Looking for the right surface energy among films with (100) faces that contain sulfur

Here we search for a surface energy of 0.799 J/m², within 0.010 J/m², among 11 films with (100) faces that contain sulfur. Candidates are calculated one at a time with Stillinger-Weber in LAMMPS 22 Jul 2025.

The table below lists the mean nearest-neighbour distance for each candidate, taken from earlier calculations.

| candidate | crystal structure | film | mean nearest-neighbour distance (Å) |
|---|---|---|---|
| Zn5SeS4(100) | Imm2 | 7.7 Å | 2.3582 |
| Zn2CdSeS2(100) | I-4m2 | 9.9 Å | 2.4088 |
| ZnCd2S3(100) | C2 | 6.0 Å | 2.4158 |
| Zn3Te2S(100) | I-4m2 | 6.3 Å | 2.5035 |
| Zn3SeS2(100) | Imm2 | 7.7 Å | 2.3725 |
| Cd3SeS2(100) | Imm2 | 10.4 Å | 2.5434 |
| CdHg2Se2S(100) | Cmc2_1 | 12.8 Å | 2.5660 |
| Cd5Se4S(100) | Imm2 | 8.7 Å | 2.5828 |
| ZnCd2Se2S(100) | I-4m2 | 10.5 Å | 2.4969 |
| Cd5Se2S3(100) | I-4m2 | 8.4 Å | 2.5513 |
| Zn4CdS5(100) | I-4m2 | 7.8 Å | 2.3571 |

For films with (100) faces that contain sulfur, a larger mean nearest-neighbour distance mostly goes with a lower surface energy, according to earlier results. This helps us decide which candidate to try.

We start with Zn5SeS4(100). Its surface energy is 1.125 J/m². The value is too high, so we choose Cd3SeS2(100), which has a larger mean nearest-neighbour distance of 2.5434 Å. The calculation gives 0.866 J/m². Since we are above the target, we move to a larger mean nearest-neighbour distance and try Cd5Se4S(100), with a mean nearest-neighbour distance of 2.5828 Å. This gives 0.803 J/m². That is close enough to the target of 0.799 J/m², so the search ends with this crystal after three runs.